The aim is to find the biaxial strain in the (001) plane at which Cs2CdFeC6N6 (Fm-3m) has an in-plane stress of −1.368 GPa, to within 0.200 GPa. The runs use PBE in VASP. Calculations can be done at -2.4, -1.2, +1.2 and +2.4 % and at no other setting.

The first run, at −2.4 %, gives −2.885 GPa.

We are too low at the moment. Since more stretching needs more tensile stress, −1.2 % is the sensible next step. It comes out at −1.272 GPa.

That matches −1.368 GPa within the tolerance, so no more runs are needed.

An interpolation between the runs suggests that −1.368 GPa is hit exactly at about −1.27 %.